Here the search runs over crystals, not settings: 8 crystals that contain chromium, each calculated in turn with r2SCAN in the unnamed code, until one has a maximum atomic spin moment of 2.75 μB within 0.08 μB. We start from the mean nearest-neighbour distance values of the candidates, which come from earlier calculations:

\begin{tabular}{lrr}
\hline
candidate & structure & mean nearest-neighbour distance (Å) \\
\hline
Li3CrS4 & P-43m & 2.243 \\
CrWSbO & P4/nmm & 2.363 \\
Na3CrBr6 & P-31c & 2.652 \\
TiCrSiC3 & P3m1 & 1.928 \\
VCrB4 & Pmma & 1.904 \\
CrTe & NiAs type & 2.875 \\
Cr2Pd3Pt3 & Fmmm & 2.748 \\
Eu2MnCrSb4 & Imm2 & 2.983 \\
\hline
\end{tabular}

Earlier results for crystals that contain chromium show that those with a larger mean nearest-neighbour distance mostly have a larger maximum atomic spin moment. We use this to guide the choice.

We start with Cr2Pd3Pt3. Its maximum atomic spin moment comes out as 3.28 μB. Too high. We pick a crystal with a smaller mean nearest-neighbour distance, CrWSbO (2.363 Å), and get 2.89 μB. Draw a straight line through the last two results: it reaches the target at a mean nearest-neighbour distance of about 2.225 Å. Among those left, Li3CrS4 with 2.243 Å is nearest. Its result is 1.06 μB. The search ends here without a match. From the results so far and the search rule, the crystal we want should have a mean nearest-neighbour distance between 2.243 Å and 2.363 Å, but none of the untried candidates falls in that range. The closest result was that of CrWSbO, at 2.89 μB.